### Finding a crystal with a target Debye temperature among crystals of three elements

Among 13 crystals of three elements, we look for one whose Debye temperature comes to 255.5 K, with a tolerance of 20.0 K. We compute the Debye temperature candidate by candidate, using PET-OMAD-S in UPET 0.3.1.

The following table shows the volume per atom of the candidates, which earlier calculations provide.

```
candidate,structure,volume per atom (Å³)
AlCu2Ag,R3m,13.434
CaCu2Si2,Fmmm,15.708
Pt8Si5Ge3,Pm,15.354
Sc4InN5,C2/m,11.419
Cu2AgRu,P3m1,13.339
K4CdAs2,R-3m,37.416
Mo4SiGe7,Pm,15.241
ZrTi2C3,Immm,10.907
Na3Li3Sb2,P-6m2,24.389
ZrHf3Si4,Pm,16.862
Hf2AlGa,Cmmm,18.109
BaBrF,P4/nmm,24.648
Mg4Te3Se,Cm,31.385
```

For crystals of three elements, earlier results link a larger volume per atom to a lower Debye temperature in most cases, and this guides the choice.

We start with BaBrF, whose Debye temperature comes out at 206.5 K.

This is below the target, so we pick a crystal with a smaller volume per atom next: Hf2AlGa, with a volume per atom of 18.109 Å³. It gives 314.2 K.

From a linear estimate based on the last two results, we expect the target near a volume per atom of 21.673 Å³. The nearest remaining candidate is Na3Li3Sb2, at 24.389 Å³, which yields 236.1 K.

This matches 255.5 K within the tolerance, so the search ends here after three runs.